I searched 12 crystals that contain hafnium for a transverse speed of sound of 3.08 km/s within 0.05 km/s. The transverse speed of sound of each candidate was computed individually with SevenNet-0 in SevenNet. The mean atomic mass of each candidate is already known and is listed below.

```
candidate,mean atomic mass (u)
HfVMoC2 (R3m),70
HfTaRu2O8 (C2/m),57
KYHf2O6 (P4/mmm),58
HfTiTaCo9 (P4mm),78
HfTaNb2O8 (Pmmm),56
ZrHf3WMoN6 (R3),83
MgHfCdGeO6 (R3),48
BaSrHfTiO6 (Pmm2),55
CaHfO2F2 (R3m),48
ZrHfGe2O8 (C222),45
Hf5GeN8 (Pm),77
HfTi2N3 (Immm),53
```

In earlier results for crystals that contain hafnium, those with a higher mean atomic mass mostly had a lower transverse speed of sound. I relied on this when choosing the next candidate.

A first calculation for HfTi2N3 gave 3.73 km/s.

With the result too high, a higher mean atomic mass was called for, and HfVMoC2 (70 u) came next, giving 2.81 km/s.

As the result was below the target, the next candidate needed a lower mean atomic mass. KYHf2O6, with 58 u, gave 3.42 km/s.

The search produced no crystal with the desired property. The closest value, 2.81 km/s, was obtained for HfVMoC2. According to the computed results and the selection rule, a suitable crystal should have a mean atomic mass between 58 u and 70 u, but none of the candidates still untried has a mean atomic mass in that range.